We look for a degree of spin polarisation near the Fermi level of 80.8 %, within 1.0 %, among 12 crystals that contain samarium. Each candidate gets its own PBEsol calculation in VASP. The mean atomic mass is known for every candidate. It is given below:

| candidate | mean atomic mass (u) |
|---|---|
| LaSmPt2Rh2 (Imm2) | 147.5 |
| SmIn5Rh (P4/mmm) | 118.2 |
| LaSm (R-3m) | 144.6 |
| SmBiTe (P4/nmm) | 162.3 |
| RbSmS2 (R-3m) | 75.0 |
| SmCd (CsCl type) | 131.4 |
| SmPTe (P4/nmm) | 103.0 |
| SmCdPd (P-62m) | 123.1 |
| SmLuCl6 (P-6) | 67.3 |
| SmRuSi (P4/nmm) | 93.2 |
| SmCrGe3 (P6_3/mmc) | 84.0 |
| LaSmNi2Rh2 (Imm2) | 102.1 |

Earlier results for crystals that contain samarium show that a higher mean atomic mass mostly goes with a lower degree of spin polarisation near the Fermi level. This guides the choice among these candidates.

1. First comes LaSm. The calculated degree of spin polarisation near the Fermi level is 70.7 %.
2. This is too low. The next candidate should have a lower mean atomic mass. SmPTe, at 103.0 u, gives 86.3 %.
3. The last two results, joined by a straight line, suggest a mean atomic mass of about 117.7 u. Next is SmIn5Rh, whose mean atomic mass of 118.2 u comes nearest. It gives 80.2 %.

This is within the tolerance. The search is complete.